Calculations with PBEsol in VASP are used to find the biaxial strain in the (001) plane at which MgZnSn4O10 (Amm2) has an in-plane stress of 2.71 GPa, within 0.50 GPa. The available settings are limited to -2, -1, +1 and +2 %.

The first run, at +2 %, gives 4.74 GPa. Because more stretching needs more tensile stress, and the value so far is too high, the search was moved to -1 %. A value of -2.62 GPa was found. A straight line through the last two runs reaches the target at about +1.2 %. The nearest available setting, +1 %, gives 2.46 GPa. With this, 2.71 GPa is reached within the tolerance, and no further setting is tried.